The maximum zone-centre phonon frequency without LO shift of 9 crystals that contain zirconium is calculated one candidate at a time, with PET-OMat-S in UPET, until one reaches 433.8 cm⁻¹ within 20.0 cm⁻¹.

Known mean atomic mass of the candidates:

```
candidate         mean atomic mass (u)
ZrSi5SnC5 (P3)                   34.20
ZrSi2GeO8 (P3m1)                 29.00
Zr4Al2CN (P-3m1)                 55.61
ZrHfC (Pmn2_1)                   93.91
Zr3C2N (P-31m)                   51.95
ZrCrCN (P4/mmm)                  42.31
ScZrIr4 (F-43m)                 150.84
LuZrPt4 (F-43m)                 174.42
ZrVN2 (P3m1)                     42.55
```

The choice is guided by earlier results for crystals that contain zirconium: a higher mean atomic mass usually comes with a lower maximum zone-centre phonon frequency without LO shift.

For ZrSi2GeO8, the first candidate, the maximum zone-centre phonon frequency without LO shift is 1183.4 cm⁻¹. The value lies above the target, so LuZrPt4 is chosen for its higher mean atomic mass, 174.42 u. It yields 249.0 cm⁻¹. Following a linear estimate, the target should lie at a mean atomic mass of about 145.66 u. No remaining crystal is closer to this than ScZrIr4, at 150.84 u. Its result is 249.3 cm⁻¹. The result lies below the target, so ZrHfC is tried next, as its mean atomic mass is lower (93.91 u). It gives 590.7 cm⁻¹. The search ended without a match. From the results and the search rule, the wanted crystal should have a mean atomic mass between 93.91 u and 150.84 u, but no untried candidate falls in that range. The closest result was that of ZrHfC, at 590.7 cm⁻¹.